For PtS (P4_2/mmc), the biaxial strain in the (001) plane is sought at which its strain normal to the plane comes to 0.61 %, within 0.10 %, by means of rSCAN calculations performed with VASP 6.6.1. Calculations are available only at -1.5, -0.75, +0.75 and +1.5 %, so the answer can be given only in terms of these settings.

A first calculation at +1.5 % gives a value of −1.16 %. It is established that a crystal that is stretched in a plane usually gets thinner across it. As the value found up to this point is too low, the search continued at −0.75 %, where the calculation gave 0.61 %. The result is thus within the tolerance, which concludes the search after two runs.